### Selection among crystals that contain zinc by minimum direct gap

The target is a minimum direct gap of 3.383 eV, within 0.100 eV. The candidates are 16 crystals that contain zinc. One candidate at a time is calculated with LDA (VWN) in FLEUR MaX-R8.1. The crystal structures had been relaxed beforehand with PBEsol. The table gives the known mean atomic mass for every candidate.

| candidate | structure | mean atomic mass (u) |
|---|---|---|
| Zn3CdO4 | P-43m | 46.57 |
| ZnF2 | rutile | 34.46 |
| CaZn2Cd3S6 | P3m1 | 58.37 |
| Zn3HgSeS3 | P3m1 | 71.49 |
| ZnO | rock salt | 40.69 |
| CdZnS2 | P3m1 | 60.48 |
| Mg3ZnO4 | P4/mmm | 25.29 |
| ZnCd3Se2S2 | Cmm2 | 78.08 |
| Zn3Se2S | P3m1 | 64.36 |
| MgZnO2 | Cm | 30.42 |
| ZnCd3Se4 | P-43m | 89.81 |
| Zn2TeSe | P-4m2 | 84.33 |
| MgZn5S6 | P3m1 | 45.30 |
| MgZnSe2 | P3m1 | 61.91 |
| MgZnO2 | R-3m | 30.42 |
| Mg3ZnO4 | Cmmm | 25.29 |

For crystals that contain zinc, the mean atomic mass and the minimum direct gap tend to move in opposite directions. A higher mean atomic mass usually means a smaller minimum direct gap. The search uses this pattern.

The search starts with ZnCd3Se4. The result is 0.469 eV.

The result falls short. Next comes ZnF2, with a lower mean atomic mass of 34.46 u. The calculation gives 3.380 eV.

The crystal matches the target within the tolerance. No further candidates are needed.